Goal: a minimum direct gap of 1.725 eV for Al2AsP (P3m1), within 0.008 eV, by adjusting the strain along [0001] under uniaxial stress. All runs use WC+SOC in GPAW 26.7.0. The geometries come from a prior relaxation carried out with PBEsol. The workflow only runs at a fixed set of settings, so I can choose among -2.4, -1.6, -0.8 and 0 % and no other values.

At 0 %, the first calculation yields 1.780 eV. Because the first run, at the end of the range, gave a value that was too high, I could only move in one direction. I chose -1.6 % and obtained 1.674 eV.

Drawing a straight line through the last two points, I expect the target at about -0.83 %. The run at -0.8 %, the nearest setting, gives 1.729 eV. The value is within the tolerance, which completes the search in three runs.